Finding the share of La replaced by Y that gives LaS (rock salt) a target density

Goal of this workflow: a density of 5.61 g/cm³ (within 0.04 g/cm³) for LaS (rock salt), reached by adjusting the share of La replaced by Y. Each run is a PET-OMAD-S calculation in UPET. You can choose from 0, 25, 50, 75 and 100 %. Other settings cannot be run.

We start at 100 % and get 4.94 g/cm³. With the first run at the end of the range already too low, every remaining candidate lies on one side. The workflow picks 50 % and obtains 5.38 g/cm³.

From the last two runs, a linear estimate lands at about 24 %. The closest setting we have is 25 %. There the value is 5.61 g/cm³. This is within the tolerance of the target, so the search stops here.